Which of the crystals of space group P1 has the wanted density

Search among 10 crystals of space group P1 for a density of 4.23 g/cm³, tolerance 0.09 g/cm³. Each candidate run separately with r2SCAN in VASP.

Each candidate's mean atomic mass is already available. Here it is.

```
candidate	mean atomic mass (u)
MgZn3Si2Ge2O12	30.69
Mg3ZnSi2Ge2N8	28.24
CdCu2GeTe4	102.82
Al3Ga5P4N4	38.09
ScTa2AlO8	46.82
ZrSnTeS3	72.29
Cd5Hg3Te6SeS	127.53
ZnCd6HgSe8	98.26
Zn3Cd3Te4SeS	96.23
Sr3CaIn2Pd4	95.83
```

Among crystals of space group P1, earlier results link a higher mean atomic mass to a higher density in most cases. The choice follows this.

1. First candidate: ZnCd6HgSe8. Density: 5.79 g/cm³.
2. Too high. Next comes ScTa2AlO8, whose mean atomic mass is lower at 46.82 u. Its result is 7.44 g/cm³.
3. ScTa2AlO8 breaks the trend. Cannot rely on mean atomic mass alone. Search goes on. Over target, so lower mean atomic mass next. Candidate Mg3ZnSi2Ge2N8, mean atomic mass 28.24 u. Result: 4.24 g/cm³.

This crystal is the one we wanted. Search done after three runs.